Goal: one of 10 crystals of space group R3m with a volume per atom of 21.4 Å³, within 0.7 Å³. Candidates are calculated singly with PBE in GPAW 26.7.0.

The mean atomic mass of all candidates is known beforehand. It is given in the following table.

| candidate | mean atomic mass (u) |
|---|---|
| ScGaN2 | 35.7 |
| HgGeBiSb | 151.0 |
| Ga2SbAs | 84.0 |
| SnPbAsP | 108.0 |
| MgIrP2 | 69.6 |
| SiSn2C | 69.4 |
| ZnHgTeS | 106.4 |
| B2PN | 16.7 |
| AlAuAsBr | 94.7 |
| Sn4Se3S5 | 72.7 |

The choice follows what earlier results show for crystals of space group R3m, namely that the volume per atom tends to rise with the mean atomic mass.

I start with ScGaN2, which gives 13.4 Å³.

Below the target. A crystal with a higher mean atomic mass comes next, MgIrP2 with 69.6 u, giving 21.0 Å³.

With this crystal the search is complete after two runs.